The pressure is varied until the lattice parameter c of CrB2 (P6/mmm) equals 2.942 Å to within 0.004 Å. Each run is a calculation with PBE in VASP 6.6.1. The set of admissible settings is restricted to 0, 4, 8 and 16 GPa.

An initial calculation at 0 GPa yields 3.029 Å. With the value too high, the relation that pressure usually shortens the lattice parameters determines the side on which to continue. The run at 4 GPa returns 3.008 Å. On a linear estimate from the last two runs, the target lies near 16.6 GPa. The closest setting available is 16 GPa, and the result there is 2.943 Å. As this lies within the tolerance, the search terminates here.

The runs described above are listed below in the order in which they were performed.

```
pressure (GPa)  c (Å)
0               3.029
4               3.008
16              2.943
```